The task is to find the biaxial strain in the (001) plane at which Cu3SbTe4 (I-42m) has a mean nearest-neighbour distance of 2.6107 Å, give or take 0.0010 Å. We use r2SCAN in VASP and try one setting after another. Only 0, +1, +2 and +3 % are available as settings for the runs, and any answer must be chosen from among them.

At 0 %, the starting point of the search, the result is 2.5963 Å.

Because the current value is too low, we need to push it the other way. Here a basic physical fact helps: stretching a crystal usually moves its atoms apart. Following it, we choose +2 % and obtain 2.6108 Å. This is close enough to 2.6107 Å to count as a match, so no further runs are needed. In total we made two runs.